**Searching films that contain aluminium for a given electron affinity**

The task is to find, among 11 films that contain aluminium, a crystal whose electron affinity is 3.88 eV within 0.04 eV. I run vdW-DF-cx in SIESTA 5.4.2 for one candidate after another. All calculations start from structures relaxed with another method, PBE. Earlier calculations give the band gap for each candidate, as listed here.

```
candidate        crystal structure                     film  band gap (eV)
Al4InSb5(100)                 Imm2                    8.9 Å           0.88
Al3Ga2N5(11-20)                  –   8 Å, Ga at the surface           2.36
AlBN2(11-20)                  P3m1                    5.7 Å           2.40
Al2O3(110)                    C2/m                   11.4 Å           3.18
Ga3AlN4(10-10)                   –  11 Å, Al at the surface           1.62
ScAl2InO6(001)              P2_1/c                    5.1 Å           2.15
AlN(11-20)                wurtzite                    6.3 Å           2.81
Al3In2N5(11-20)                  –   8 Å, In at the surface           0.96
TaAlN2O(010)                    Cc                   12.2 Å           1.40
AlGa2SbAs2(100)              I-4m2                    4.2 Å           1.15
Al4SiC2(11-20)                R-3m                    7.1 Å           0.28
```

I choose the candidates using a trend from earlier results: among films that contain aluminium, the electron affinity is mostly smaller where the band gap is larger.

Starting with AlGa2SbAs2(100), I find 3.75 eV.

I need a higher value, so I go to a crystal with a smaller band gap. For Al4InSb5(100), with 0.88 eV, I get 3.87 eV.

It matches the target of 3.88 eV within the tolerance, so this is the crystal I was looking for.